We look for the strain along the line at right angles to a shortest lattice vector under uniaxial stress that brings the band gap of SnBiSbTe4 (single layer) to 0.89 eV (tolerance 0.01 eV), using HSE06@PBE in GPAW 26.7.0. The crystal structures come from an earlier relaxation with PBE. Runs are possible only at 0, +1, +2 and +3 %.

A run at 0 % opens the search with 0.93 eV. The first run sits at an end of the available range, and its value is too high. This leaves settings on one side only. The next run uses +2 % and gives 0.89 eV. That is within the tolerance. The search ends after two runs.